Which biaxial strain in the (0001) plane brings the volume per atom of MoTe2 (P6_3/mmc) to 24.51 Å³, within 0.04 Å³? LDA calculations in CP2K 2026.2 give the answer. We can run at -0.75, 0, +0.75 and +1.5 % only.

First run at 0 %: 24.79 Å³.

The value so far is too high. Since stretching a crystal usually gives it more volume, the next run uses −0.75 %, which gives 24.51 Å³.

That is close enough to the target of 24.51 Å³, and the search stops after two runs.